# Finding a wanted band gap among crystals of space group Cmc2_1

The question is which of 14 crystals of space group Cmc2_1 has a band gap of 2.956 eV, within 0.200 eV. I calculated the band gap for one candidate at a time, with PBEsol in VASP.

From earlier calculations we have the mean nearest-neighbour distance for each candidate:

```
candidate,mean nearest-neighbour distance (Å)
BaCa2As2,3.0004
La2ZrTiO7,2.0355
Sc2HfO5,2.0280
LiSi2N3,1.7728
Si2P2O,1.8888
Si2As2O,1.9440
Mg3Ti2O7,1.9342
CdHg2Se3,2.6461
Cd2HgS3,2.5284
Li2SnO3,1.9432
KYCdAs2,2.8487
LiSnSb,2.9450
Cu2SiS3,2.1683
MgCu2O3,1.9378
```

I went by a trend seen in earlier results for crystals of space group Cmc2_1. Those with a larger mean nearest-neighbour distance mostly have a smaller band gap.

CdHg2Se3 came first. Its band gap is 0.000 eV. The result is below the target. I moved to a crystal with a smaller mean nearest-neighbour distance, Mg3Ti2O7 with 1.9342 Å. It comes out at 2.891 eV. This is the one. The search among the crystals stops here.